### Screening crystals of four elements by effective hole mass

The aim is to find, among 11 crystals of four elements, a crystal whose effective hole mass is 0.32 mₑ within 0.06 mₑ. We calculate one candidate after another, using SCAN in VASP. Before these calculations, the structures were relaxed with a different method, PBEsol.

The following table summarises what earlier calculations tell us about the band gap of each candidate.

| candidate | structure | band gap (eV) |
|---|---|---|
| B7As2P3N2 | Imm2 | 0.33 |
| YScAlN3 | Imm2 | 0.97 |
| KMnAuS2 | I-4m2 | 0.61 |
| TiSn2Pb3O9 | Pm | 2.31 |
| YSc2GaN4 | Pmmm | 0.94 |
| Y2GaBN4 | P3m1 | 1.04 |
| Al2GaIn2Sb5 | Cm | 0.50 |
| Rb2Sn2BrCl5 | Cmmm | 0.87 |
| AlFe2BiO6 | R3 | 1.27 |
| Na2NbSbO6 | P4/mmm | 1.48 |
| Y2ScAlN4 | R3m | 0.62 |

For crystals of four elements, earlier results suggest that the effective hole mass is mostly larger where the band gap is larger. We let this guide the search. Our first choice is Y2GaBN4. Its effective hole mass is 1.83 mₑ. Too high, so we move to a smaller band gap and try B7As2P3N2 (0.33 eV). Its result is 0.30 mₑ. The value agrees with the target within the tolerance, and the search is complete after two runs.